For Y3NbO7 (Cmmm), the pressure is to be found at which the volume per atom comes to 12.1 Å³, with a tolerance of 0.1 Å³. The runs are done with PET-MAD-S 1.6 in UPET. The runs are restricted to 0, 5, 10 and 20 GPa.

A starting run at 0 GPa yields 13.5 Å³. It is known that pressure lowers the volume per atom. With the current value too high, the search was therefore moved to 5 GPa, which gave 13.0 Å³. The last two runs are joined by a straight line, which meets the target at about 14.0 GPa. The nearest setting, 10 GPa, gives 12.7 Å³. From a straight line through the last two results, the target is expected near 20.0 GPa. The run is made at 20 GPa and gives 12.1 Å³. This result is accepted, as it falls within the tolerance of the target. The search required four runs.